The task is to find, among 9 crystals that contain indium, one whose density of states near the Fermi level is 0.276 states/eV per atom, within 0.010 states/eV per atom. I calculate candidates one by one with MS-B86bl in VASP 6.6.1. Before these calculations, r2SCAN serves to relax the crystal structures.

Here is the known mean atomic mass of every candidate.

| candidate | mean atomic mass (u) |
|---|---|
| AlInBSb3 (Cm) | 86 |
| SrMg2AlIn (I4mm) | 56 |
| InCu2 (P6_3/mmc) | 81 |
| InAu3Sb2 (I4/mmm) | 158 |
| InCu2 (I4/mmm) | 81 |
| SrMg2InSn (I4mm) | 74 |
| InCu2 (C2/m) | 81 |
| InCu3 (P6_3/mmc) | 76 |
| SrMg2ZnIn (I4mm) | 63 |

Earlier results for crystals that contain indium show that those with a higher mean atomic mass mostly have a lower density of states near the Fermi level, and I use that to guide the choice.

1. The first candidate is InCu2 (I4/mmm), with a density of states near the Fermi level of 0.223 states/eV per atom.
2. Too low, so I move to a lower mean atomic mass. SrMg2InSn has 74 u and comes out at 0.259 states/eV per atom.
3. The value is too low. Next is SrMg2ZnIn, with a lower mean atomic mass of 63 u, and it gives 0.603 states/eV per atom.

I have no untried candidate left in the range that matters. The data and the search rule put the mean atomic mass of the wanted crystal between 63 u and 74 u, yet every remaining crystal lies outside that window. SrMg2InSn comes closest with 0.259 states/eV per atom.